We determine the biaxial strain in the (0001) plane at which the minimum direct gap of Si5GeN8 (R-3m) reaches 2.436 eV within 0.020 eV, using PBEsol calculations in SIESTA 5.4.2. Within this study, simulations are restricted to -1.5, -0.75, 0, +0.75 and +1.5 %.

A first calculation at 0 % returns 2.295 eV.

This is too low, and one run does not indicate the direction, so a second run at +1.5 % follows. It gives 2.091 eV.

A straight line through the last two runs reaches the target near −1.04 %. The nearest available setting, −0.75 %, gives 2.377 eV.

Following a straight line through the latest pair of runs points to roughly −1.21 %. The calculation at −1.5 % returns 2.444 eV.

Since this matches the target of 2.436 eV within the tolerance, no further runs are needed.